# Finding the share of Sc replaced by Al that gives Sc2O3 (R-3c) its target Young's modulus

We look for the share of Sc replaced by Al that gives Sc2O3 (R-3c) a Young's modulus of 218.42 GPa, to within 7.00 GPa, using PBEsol in the unnamed plane-wave code. The only settings we can calculate are 0, 25, 50, 75 and 100 %.

The run at 50 % gives 262.31 GPa. That is too high, and one run does not show which way to go. A second run at 25 % gives 238.75 GPa. The linear estimate from the last two runs points to 3 %. We run at 0 %, the closest setting we have, and get 221.03 GPa. The result falls within the tolerance, and the search ends.